The question is at which biaxial strain in the (001) plane the in-plane stress of Hf2Pd (I4/mmm) reaches 0.9 GPa, within 0.2 GPa. I answer it with PBEsol calculations in Quantum ESPRESSO. Keep in mind that the setup allows -1, -0.5, +0.5 and +1 % and nothing else.

I start at -1 % and get -1.7 GPa. At this point the result is too low, and more stretching needs more tensile stress. That points to -0.5 %, and the run there gives -0.9 GPa.

Drawing a straight line through the last two results, I expect the target near +0.63 %. I run the nearest available setting, +0.5 %, and get 1.0 GPa. It falls within the tolerance, which ends the search after three runs.

Here are all of those runs in one table, in the order I made them.

| strain (%) | in-plane stress (GPa) |
|---|---|
| -1 | -1.7 |
| -0.5 | -0.9 |
| 0.5 | 1.0 |